The question considered is which biaxial strain in the (001) plane brings the volume per atom of In5AsP4 (I-4m2) to 25.717 Å³, with a tolerance of 0.030 Å³. It is answered by PET-MAD-S 1.6+D3(BJ) calculations in UPET 0.3.1. Calculations are available only at the following settings: -1.5, -0.75, 0, +0.75 and +1.5 %.

The search begins at 0 %, where the result is 25.867 Å³. As stretching a crystal usually gives it more volume, and the value obtained so far was too high, the search continued with −1.5 %. The result was 25.540 Å³. A straight line through the last two runs reaches the target at about −0.69 %. The nearest available setting is −0.75 %, which gives 25.707 Å³. The search is complete. The setting −0.75 % gives 25.707 Å³, within the tolerance.

For reference, every run described above is collected in the table below, in chronological order.

| strain (%) | volume per atom (Å³) |
|---|---|
| 0 | 25.867 |
| −1.5 | 25.540 |
| −0.75 | 25.707 |